The biaxial strain in the (0001) plane that brings the in-plane stress of Si3Sn5 (P3m1) to 0.76 GPa ± 0.10 GPa is sought, using PBEsol in VASP. The available settings are limited to -1.5, -0.75, +0.75 and +1.5 %. No other values can be run.

At -0.75 %, the result is -0.75 GPa.

The current value is too low, and more stretching needs more tensile stress. The search therefore moves to +0.75 %. The result there is 0.70 GPa.

That meets the target within the tolerance. The search stops here after two runs.